The volume per atom of AlAgS2 (P3m1) was to be brought to 17.790 Å³, within 0.020 Å³, by choice of the biaxial strain in the (10-10) plane. The runs used r2SCAN+D3(BJ) in the unnamed code. No runs were possible between or beyond the listed settings, which were -1, -0.5, 0, +0.5 and +1 %.

The run at +1 % came first and gave 18.248 Å³. The result up to this point was too high, and stretching a crystal usually gives it more volume. The search therefore went on with +0.5 %, which gave 18.130 Å³.

A linear estimate from the last two runs put the target at about −0.94 %. The run was made at −1 %, the nearest available, and gave 17.802 Å³. That met the target of 17.790 Å³ within the tolerance, so the search stopped.